### Matching a set density of states near the Fermi level among films that contain tungsten

The task is to find, among 14 films that contain tungsten, one whose density of states near the Fermi level is 0.98 states/eV per atom within 0.03 states/eV per atom. Calculations use r2SCAN in the unnamed plane-wave code, one crystal at a time. Earlier calculations give the following mean nearest-neighbour distance for the candidates.

| candidate | crystal structure | film | mean nearest-neighbour distance (Å) |
|---|---|---|---|
| TaW6(010) | Fmmm | 11.2 Å | 2.709 |
| TaW3Mo(010) | Fmm2 | 9.0 Å | 2.705 |
| Nb5W2(100) | I4/mmm | 4.8 Å | 2.644 |
| Zr3TiRuW2Si2(010) | – | 12 Å, Ti at the surface | 2.570 |
| WMoN2(110) | Pmm2 | 7.0 Å | 2.078 |
| TiWO4(100) | Cmmm | 13.3 Å | 1.910 |
| Ti5Ru4W(110) | P4/mmm | 8.6 Å | 2.593 |
| Ta5W4Mo(101) | P4/mmm | 12.6 Å | 2.704 |
| W2MoSi6(001) | C2/m | 13.4 Å | 2.538 |
| IrWO4(001) | P2_1/c | 5.2 Å | 1.874 |
| YWO4(010) | Cmmm | 10.3 Å | 1.994 |
| CoRe2W(10-10) | – | 9 Å, W at the surface | 2.592 |
| Ti5WC6(100) | C2/m | 12.8 Å | 2.108 |
| Ta4W(100) | I4/m | 10.9 Å | 2.733 |

Earlier results show a pattern for films that contain tungsten. Those with a larger mean nearest-neighbour distance mostly also have a higher density of states near the Fermi level, which guides the next pick. For TaW3Mo(010), the first candidate, the result is 0.69 states/eV per atom. The result falls short, so the search moves to a larger mean nearest-neighbour distance: Ta4W(100) (2.733 Å) yields 0.97 states/eV per atom. The result for Ta4W(100), 0.97 states/eV per atom, is within tolerance. In all, two runs.